At which biaxial strain in the (111) plane does the volume per atom of WO3 (ReO3 type) reach 13.804 Å³, within 0.020 Å³? Calculations with HSE06 in the unnamed code answer this. Runs are possible only at 0, +1.2, +2.4 and +3.6 %.

First run: 0 %, giving 13.529 Å³. The value so far is too low. Since stretching a crystal usually gives it more volume, the next run moves to +1.2 %, which gives 13.664 Å³.

By a linear estimate, the target lies at about +2.4 %. Running at the nearest setting, +2.4 %, yields 13.795 Å³. The target of 13.804 Å³ is met within the tolerance, and the search is complete after three runs.